A set work function sought among films with (001) faces

Goal: among 10 films with (001) faces, a crystal with a work function of 6.63 eV (within 0.20 eV). Each candidate was run singly with PBEsol in GPAW. The mean nearest-neighbour distance of each candidate was already known from earlier calculations:

```
candidate,crystal structure,film,mean nearest-neighbour distance (Å)
Rb2AgCl3(001),–,"8 Å, Rb at the surface",2.7821
Al3B2N5(001),–,"10 Å, B at the surface",1.7862
Ir2SiO6(001),–,"10 Å, Si at the surface",1.7952
Zr2Ta3C5(001),–,"11 Å, Zr at the surface",2.2115
GePbBi2(001),–,"13 Å, Ge at the surface",2.9324
ScB12(001),Fm-3m,3.7 Å,1.7324
ScBi(001),rock salt,11.9 Å,2.9327
Ti4ZnAs4Se(001),I4/mmm,7.6 Å,2.4814
TiN(001),rock salt,6.3 Å,2.0444
Ta2Fe7(001),–,"13 Å, Ta at the surface",2.4543
```

Guide for the choice: in earlier results for films with (001) faces, those with a larger mean nearest-neighbour distance mostly had a smaller work function. The search began with Rb2AgCl3(001). Result: 1.51 eV. Too low, so a crystal with a smaller mean nearest-neighbour distance was taken next: Al3B2N5(001) (mean nearest-neighbour distance 1.7862 Å). It gave 7.13 eV. From a straight line through the last two points, the target lay at a mean nearest-neighbour distance of about 1.8748 Å. Ir2SiO6(001), at 1.7952 Å, was the closest match left, and it gave 6.71 eV. That matched the target of 6.63 eV within the tolerance, and the search among crystals stopped here.